For MgSnO3 (R-3) I looked for the thickness of a film with (0001) faces that gives a band gap of 2.884 eV, accepting a deviation of up to 0.020 eV. The calculations were done with PBEsol in Quantum ESPRESSO. My runs are limited to 4.7, 9.4, 14.1 and 18.8 Å.

Starting point: 9.4 Å, with a result of 3.023 eV. The result lies above the target. To see which way the value moves, I made a second run at 18.8 Å. It comes out at 2.831 eV.

The results at 9.4 Å and 18.8 Å lie on either side of the target, so the next setting is 14.1 Å. It yields 2.896 eV. That meets the target within tolerance. I ended the search after three runs.

For reference, I have collected all runs in the table that follows, in the order in which they were made.

```
thickness (Å),band gap (eV)
9.4,3.023
18.8,2.831
14.1,2.896
```